The target was a volume per atom of 7.36 Å³ for B4PN3 (Cm), with a tolerance of 0.02 Å³, and the setting to find was the biaxial strain in the (001) plane. All runs used r2SCAN in VASP. Runs were possible at -1.5, -0.75, 0, +0.75 and +1.5 % and at no other settings.

At 0 %, the first result was 7.33 Å³.

The result so far was too low, and stretching a crystal usually gives it more volume. That pointed to +1.5 % as the next setting, which gave 7.50 Å³.

Since the target fell between the values at 0 % and +1.5 %, I tried +0.75 %, which lies in between. That gave 7.42 Å³.

Neither 0 % nor +0.75 % gave a result within the tolerance, although these two neighbouring settings straddled 7.36 Å³. Interpolating linearly between them gave about +0.25 %. Of the two, 0 % came closest with 7.33 Å³.

All runs mentioned so far are collected below in the order they were carried out.

| strain (%) | volume per atom (Å³) |
|---|---|
| 0 | 7.33 |
| 1.5 | 7.50 |
| 0.75 | 7.42 |